**Finding the biaxial strain in the (0001) plane that gives Al2AsP (R3m) a target density**

This work finds, by GFN1-xTB calculations with tblite, the biaxial strain in the (0001) plane for which the density of Al2AsP (R3m) equals 3.095 g/cm³ to within 0.008 g/cm³. The accessible settings are limited to 0, +1.2, +2.4 and +3.6 %.

Initially, at +3.6 %, the value is 2.941 g/cm³. Physical reasoning sets the next step: stretching a crystal usually lowers its density. As the value is too low, the search continues at +1.2 % and obtains 3.042 g/cm³. From a straight line through the two latest results, the target lies near −0.1 %. We use 0 %, the closest setting, and obtain 3.094 g/cm³. Since this matches the target of 3.095 g/cm³ within the tolerance, no further runs are needed.

The complete sequence of calculations is summarized in the following table, in order of execution.

```
strain (%)  density (g/cm³)
3.6                   2.941
1.2                   3.042
0                     3.094
```